Which of these 10 crystals that contain arsenic has a band gap of 0.756 eV, within 0.040 eV? We calculate the band gap for one candidate at a time, using PBEsol in Quantum ESPRESSO 7.5.

We already have the mean atomic mass for all candidates, as listed here:

```
candidate    structure  mean atomic mass (u)
Ga7As3P4            Cm                  59.8
K2HgAs        P6_3/mmc                  88.4
Al2Ga4As3N3       P3m1                  50.0
ScAlAsN           P3m1                  40.2
Ga3AlAs4            Pm                  67.0
In2AsN            P3m1                  79.6
Al4GaAs2P3         R3m                  42.0
GaTlAsP           Ima2                  95.0
B4SbAs2P           R3m                  43.2
BaAuAs           P-6m2                 136.4
```

Earlier results tell us something useful about crystals that contain arsenic: when the mean atomic mass is higher, the band gap is mostly smaller. This guides which candidate we pick. For Ga3AlAs4, the first one we try, the band gap is 0.691 eV. Too low. So we look for a lower mean atomic mass and choose Al2Ga4As3N3, at 50.0 u. Its result is 0.000 eV. This time the rule of thumb did not work: the result for Al2Ga4As3N3 moved away from the target. Other things besides the mean atomic mass matter, and the search goes on. We are below the target, which points to a lower mean atomic mass. The next candidate is ScAlAsN, with a mean atomic mass of 40.2 u, and it gives 0.773 eV. That is the crystal we wanted. The search ends here.